## The band gap of crystals that contain nitrogen: a screening study

This search looks among 13 crystals that contain nitrogen for a band gap of 0.497 eV within 0.100 eV. Candidates are taken one by one, and each is calculated with r2SCAN in GPAW. All calculations start from structures previously relaxed with PBEsol. For all candidates, the mean atomic mass is known in advance:

| candidate | structure | mean atomic mass (u) |
|---|---|---|
| YScInN3 | Imm2 | 48 |
| Al5GaN6 | R3 | 24 |
| Al5InN6 | R3 | 28 |
| HfWN2 | P-6m2 | 98 |
| NbN | I4_1md | 53 |
| ScGaN2 | Cm | 36 |
| Ba6NaLiN2 | P-6m2 | 88 |
| AlGa3P2N2 | P3m1 | 41 |
| Ga2PN | Cm | 46 |
| Sc2AlN3 | I-4m2 | 26 |
| GaInN2 | Pmn2_1 | 53 |
| ZrSi3Ge2N8 | R-3m | 31 |
| Ga4AsN3 | P-43m | 49 |

Earlier results for crystals that contain nitrogen show that those with a higher mean atomic mass mostly have a smaller band gap, and we use this to guide the choice. The search begins with ScGaN2, for which the band gap is 2.304 eV. The value is too high. NbN, whose mean atomic mass is higher at 53 u, comes next and gives 0.481 eV. The result is within the tolerance, so this is the crystal we were looking for.